## A search among crystals that contain gallium for a prescribed density

The target is a density of 2.68 g/cm³, within 0.08 g/cm³, among 11 crystals that contain gallium. The density is obtained for one candidate at a time from PBE calculations in VASP 6.6.1. Prior to the search, the mean atomic mass of each candidate is known. These values are given below.

| candidate | structure | mean atomic mass (u) |
|---|---|---|
| GaSb2Te2 | P6/mmm | 113.7 |
| GaInSe | R3m | 87.8 |
| GaAgI3 | R3m | 111.7 |
| Ga2PtCl4 | P4/mmm | 68.0 |
| Ga2Ge2O3 | I2_13 | 47.5 |
| Ga3AlAs4 | P1 | 67.0 |
| GaH3 | P6_3/mmc | 18.2 |
| GaS2 | R3m | 44.6 |
| AlGa2 | P-6m2 | 55.5 |
| Ga2P | P6_3/mmc | 56.8 |
| ScGaN | P4/mmm | 42.9 |

Among crystals that contain gallium, a higher mean atomic mass has mostly gone with a higher density in earlier results, and the search makes use of this.

Starting with Ga2Ge2O3, the calculation gives a density of 3.48 g/cm³. The result lies above the target. Moving to a lower mean atomic mass, the next candidate is GaH3, at 18.2 u, and it gives 2.63 g/cm³. The search is complete, since this crystal meets the target, 2.68 g/cm³.